The aim is a mean nearest-neighbour distance of 2.500 Å (tolerance 0.001 Å) for SrLi2SnS4 (I-42m), to be reached by varying the strain along [100] under uniaxial stress. Calculations use PBEsol in the unnamed code. Runs can be carried out only at -1.2, 0, +1.2 and +2.4 %, with no intermediate settings.

A first calculation at 0 % returns 2.495 Å. The value obtained so far is too low. It is known that stretching a crystal usually moves its atoms apart, so the search moves to +1.2 % and obtains 2.497 Å.

A linear estimate from the last two points places the target near +3.0 %. We run the closest setting, +2.4 %, and obtain 2.500 Å. This lies within the tolerance, and the search ends after three runs.